# Candidates for a given effective electron mass from crystals that contain cadmium

This search covers 9 crystals that contain cadmium. The target is an effective electron mass of 0.24 mₑ, within 0.02 mₑ. PBEsol calculations in VASP are run for one candidate at a time. Earlier calculations provide one band gap per candidate. The table lists these values.

```json
[
  {"candidate": "CaZnCdSe3", "structure": "P3m1", "band gap (eV)": 0.906},
  {"candidate": "CdSO4", "structure": "I-4", "band gap (eV)": 3.653},
  {"candidate": "AlCd2AgSe4", "structure": "I-42m", "band gap (eV)": 0.712},
  {"candidate": "HfCdB2O6", "structure": "R-3", "band gap (eV)": 3.874},
  {"candidate": "NaCdCl3", "structure": "cubic perovskite", "band gap (eV)": 1.743},
  {"candidate": "Li2CdSiSe4", "structure": "I-4", "band gap (eV)": 2.379},
  {"candidate": "MgZnCd2Te2Se2", "structure": "P1", "band gap (eV)": 1.035},
  {"candidate": "Rb2ZnCdH4I6O2", "structure": "P1", "band gap (eV)": 2.675},
  {"candidate": "MnCdSeS", "structure": "Cm", "band gap (eV)": 0.869}
]
```

Earlier results indicate a rule for crystals that contain cadmium. Those with a larger band gap mostly show a larger effective electron mass. The search relies on this rule.

We start with MnCdSeS. The calculation gives 0.21 mₑ. This is too low. A crystal with a larger band gap is next: MgZnCd2Te2Se2, with 1.035 eV. It gives 0.09 mₑ. The result for MgZnCd2Te2Se2 runs against the rule. Clearly band gap is not the only factor. With the result too low, we chose NaCdCl3, whose band gap of 1.743 eV was larger. Its calculation gave 0.24 mₑ. The tolerance is met by this crystal. The search took three runs in total.